### Controlling the mean nearest-neighbour distance of W2SnS6 (P3m1) through the shear strain between [1-100] and [11-20]

The aim was to find the shear strain between [1-100] and [11-20] at which the mean nearest-neighbour distance of W2SnS6 (P3m1) reached 2.4551 Å within 0.0020 Å. This was determined from PBE+D3(BJ) calculations in VASP 6.6.1. The grid of settings comprised 0, +2.25, +4.5 and +6.75 % only.

At +6.75 %, the initial calculation yielded 2.4332 Å. The starting run was made at the end of the available range, and its value was too low. Only settings on one side were left, and +4.5 % was tried next. It gave 2.4429 Å. The straight line through the previous two runs crossed the target at about +1.7 %. At +2.25 %, the setting nearest to this, the value was 2.4560 Å. The run at +2.25 % gave 2.4560 Å, which met the target of 2.4551 Å.